Which of 13 point defects in crystals that contain titanium has a defect formation energy of 6.0 eV, within 0.6 eV? To answer this, the defect formation energy is calculated for one candidate at a time with SevenNet-0 in SevenNet 0.13.0.

The table below gives the outward shift of the neighbours of each candidate, taken from earlier calculations.

```
candidate	crystal structure	defect	mean outward shift of neighbours (Å)
HfTiGa4	I-4m2	Ga vacancy (next to 6 Ga, 4 Hf and 2 Ti), cell of 23 atoms	-0.03
HfTi2	P-3m1	Ti vacancy (next to 12 Ti), cell of 23 atoms	-0.01
TiAlRu2	Heusler	Al-on-Ru antisite, cell of 32 atoms	0.09
ZrTi3N4	Pm-3m	Ti vacancy, cell of 31 atoms	0.09
La2TiMoN4	P-6m2	Mo vacancy, cell of 31 atoms	0.23
Li4TiO4	Cmcm	Ti vacancy, cell of 35 atoms	0.28
Ti4AlGeC2	P-6m2	Al-on-Ge antisite, −1.2% biaxial strain in the (0001) plane, cell of 32 atoms	0.02
ZrTi3O8	Cm	O vacancy (site 7 of 8), cell of 35 atoms	0.17
HfTiSi2O8	I-4m2	Si vacancy (site 1 of 2), cell of 35 atoms	0.32
Ti2Pt2SiGe	R3m	Ti vacancy (site 1 of 2), cell of 23 atoms	0.00
TiAl2	I4_1/amd	Al vacancy (next to 6 Al and 6 Ti), cell of 23 atoms	-0.03
Zr2HfTiO8	I-4	Zr vacancy (4-fold site), cell of 23 atoms	0.44
SrTiO3	cubic perovskite	Sr-on-Ti antisite, cell of 40 atoms	0.19
```

In earlier results for point defects in crystals that contain titanium, a higher defect formation energy was mostly found where the outward shift of the neighbours was larger. This relation, limited to point defects in crystals that contain titanium, is used to select candidates.

For the Ti vacancy in Ti2Pt2SiGe, the first candidate, the defect formation energy comes out at 2.0 eV. The value is too low. A crystal with a larger outward shift of the neighbours is taken next, the O vacancy in ZrTi3O8 (0.17 Å), and gives 4.6 eV. A linear estimate based on the last two results puts the required outward shift of the neighbours at about 0.26 Å. The nearest candidate left is the Ti vacancy in Li4TiO4, with 0.28 Å, and the calculation gives 15.5 eV. A straight line through the last two results puts the target at an outward shift of the neighbours of about 0.18 Å. Of the candidates left, the Sr-on-Ti antisite in SrTiO3 comes closest (0.19 Å), and it gives 9.3 eV. The search was closed after four runs without a match. On the results so far and the rule guiding the search, the crystal sought should have an outward shift of the neighbours between 0.17 Å and 0.19 Å, yet none of the untried candidates falls within that interval. The closest value found was that of the O vacancy in ZrTi3O8, at 4.6 eV.